The band gap of SiGe5N8 (Pm) as a function of the strain along [001] under uniaxial stress

The question here is which strain along [001] under uniaxial stress brings the band gap of SiGe5N8 (Pm) to 2.50 eV within 0.01 eV, and we address it with vdW-DF-cx in SIESTA 5.4.2. Before these calculations, the structures had been relaxed with PBEsol. Runs were possible at -0.75, 0, +0.75 and +1.5 % and at no other settings, which limits the question to these points.

Starting at 0 %, the calculation returns 2.55 eV.
Since the value is too high and one point gives no direction, we try -0.75 % next, which yields 2.58 eV.
Following a linear estimate of about +1.25 % from the last two runs, we take the closest available setting, +1.5 %, which gives 2.45 eV.
A straight line through the last two runs reaches the target at about +0.63 %. The nearest available setting is +0.75 %, which gives 2.50 eV.
This meets the target of 2.50 eV within the tolerance, and the search stops.